# Finding a crystal with a given band gap among crystals of space group R-3m

There are 13 crystals of space group R-3m to choose from. The aim is a band gap of 4.619 eV, within 0.200 eV. Candidates are calculated one after the other with HSE06@PBE in GPAW 26.7.0. All structures had already been relaxed with rev-vdW-DF2. This is a different method from the one used for the values.

The following table gives one known value per candidate, the mean atomic mass.

```json
[
  {"candidate": "Pb2SeS", "mean atomic mass (u)": 131},
  {"candidate": "CdCl2", "mean atomic mass (u)": 61},
  {"candidate": "PbBr2", "mean atomic mass (u)": 122},
  {"candidate": "CdPtCl6", "mean atomic mass (u)": 65},
  {"candidate": "HgCl2", "mean atomic mass (u)": 90},
  {"candidate": "MgPbI4", "mean atomic mass (u)": 123},
  {"candidate": "CaCl2", "mean atomic mass (u)": 37},
  {"candidate": "BaPb2C2O6F2", "mean atomic mass (u)": 55},
  {"candidate": "Bi2TeSe2", "mean atomic mass (u)": 141},
  {"candidate": "CdSnF4", "mean atomic mass (u)": 51},
  {"candidate": "Pb3P2O8", "mean atomic mass (u)": 62},
  {"candidate": "ZnCl2", "mean atomic mass (u)": 45},
  {"candidate": "SrMgI4", "mean atomic mass (u)": 103}
]
```

Within crystals of space group R-3m, crystals with a higher mean atomic mass mostly show a smaller band gap. This comes from earlier results. It guides which candidate we try.

The search begins with Bi2TeSe2, which gives 0.992 eV. Since the result is too low, the next candidate has a lower mean atomic mass. It is CdPtCl6, whose mean atomic mass is 65 u. The calculation gives 3.007 eV. The result is too low. The search moves to a lower mean atomic mass. The next candidate is CaCl2, at 37 u. It yields 6.885 eV. This result is too high. A crystal with a higher mean atomic mass is tried next. That is Pb3P2O8, with a mean atomic mass of 62 u. It gives 4.579 eV. The result lies within the tolerance. So this is the crystal sought.